### Al2GaAsP2 (P3m1): finding the biaxial strain in the (0001) plane that gives the wanted isotopically pure lattice thermal conductivity at 300 K

At what biaxial strain in the (0001) plane does the isotopically pure lattice thermal conductivity at 300 K of Al2GaAsP2 (P3m1) reach 31 W/(m K), within 1 W/(m K)? We answer this with PBEsol calculations in VASP. Pick from 0, +1, +2 and +3 %. Those are the only settings we can run.

Our first setting is 0 %. It gives 39 W/(m K). Since the first setting was at the end of the list and gave a value that is too high, the remaining settings all lie on one side. We take +1 %. The result is 37 W/(m K). Good direction, but we need more. At +2 % the result is 34 W/(m K). A straight line through the last two runs reaches the target at about +3.0 %. The nearest available setting is +3 %. It gives 31 W/(m K). This is close enough to the target of 31 W/(m K), and we stop after four runs.